The goal is a crystal with an elastic constant C11 of 185 GPa. A deviation of up to 8 GPa is accepted. There are 16 crystals that contain tin to choose from. We calculate them one by one with SevenNet-l3i5 in SevenNet 0.13.0. The table below gives the mean nearest-neighbour distance of every candidate. These values come from earlier calculations.

| candidate | structure | mean nearest-neighbour distance (Å) |
|---|---|---|
| Si5GeSn2 | P3m1 | 2.4552 |
| Ni2WSn | Heusler | 2.6414 |
| Zn4SiSnO8 | F-43m | 1.9006 |
| V6NiSn | Pm-3 | 2.3571 |
| Ag3Sn | Fm-3m | 2.9459 |
| BaSn2PbO6 | P4/mmm | 2.2451 |
| CuAgSn3 | P3m1 | 2.7974 |
| SnPbSO2 | P4/mmm | 2.3348 |
| Zr5AgSn3 | P6_3/mcm | 2.9428 |
| Ca2ZrSnO6 | P4/mmm | 2.2155 |
| Zn5SnTe6 | P3m1 | 2.7070 |
| RbSnF3 | cubic perovskite | 2.5661 |
| BaSn2PbSe6 | P4/mmm | 2.8419 |
| Fe2RuSn | F-43m | 2.6662 |
| Zr5AuSn3 | P6_3/mcm | 2.9273 |
| Fe2PtSn | F-43m | 2.6883 |

For crystals that contain tin, a larger mean nearest-neighbour distance mostly goes with a lower elastic constant C11. The search uses this trend to pick candidates.

For Zn5SnTe6, the first candidate, the elastic constant C11 is 59 GPa. The result is too low. We turn to a smaller mean nearest-neighbour distance and choose BaSn2PbO6 (2.2451 Å). It yields 256 GPa. The last two results define a straight line. It meets the target at a mean nearest-neighbour distance of about 2.4116 Å. Si5GeSn2, at 2.4552 Å, is nearest among those left. It yields 99 GPa. A linear estimate from the last two results points to a mean nearest-neighbour distance near 2.3401 Å. The closest remaining candidate is SnPbSO2 (2.3348 Å). Its result is 215 GPa. By a straight line through the last two results, the target needs a mean nearest-neighbour distance of about 2.3659 Å. We pick V6NiSn, whose mean nearest-neighbour distance of 2.3571 Å is closest. It gives 185 GPa. The crystal matches the target within the tolerance. The search ends.